Which of 13 crystals that contain gallium has an effective hole mass of 1.2 mₑ, within 0.1 mₑ? The effective hole mass is calculated with WC in FLEUR MaX-R8.1 for one candidate at a time. The crystal structures had been relaxed beforehand with PBEsol.

For each candidate the band gap is already known from earlier work of this kind and appears in the table that follows.

| candidate | band gap (eV) |
|---|---|
| ScAl2GaN4 (P3m1) | 2.91 |
| GaAl3N4 (P-43m) | 3.34 |
| Al2GaInO6 (P-3m1) | 2.62 |
| Ga2AsP (P-4m2) | 1.00 |
| AlGa2As2P (I-4m2) | 1.22 |
| AlGaInP3 (Imm2) | 1.40 |
| GaInO3 (R-3) | 1.66 |
| AlGaIn2P4 (P-42m) | 1.17 |
| Sc2GaInO6 (P-3m1) | 2.12 |
| Sc4GaN5 (I4/m) | 0.52 |
| YGaO3 (R-3c) | 4.07 |
| Lu2GaInO6 (P-3m1) | 1.11 |
| Ga2InP3 (P3m1) | 0.90 |

The choice of candidates rests on earlier results for crystals that contain gallium: in these, a larger band gap usually comes with a larger effective hole mass.

1. The first candidate is AlGaInP3, whose effective hole mass comes out as 0.2 mₑ.
2. Too low a result calls for a larger band gap. The choice falls on GaAl3N4, whose band gap is 3.34 eV, and it gives 0.6 mₑ.
3. To raise the value, a crystal with a larger band gap is needed. YGaO3, with 4.07 eV, gives 1.2 mₑ.

It is thus the crystal that was looked for.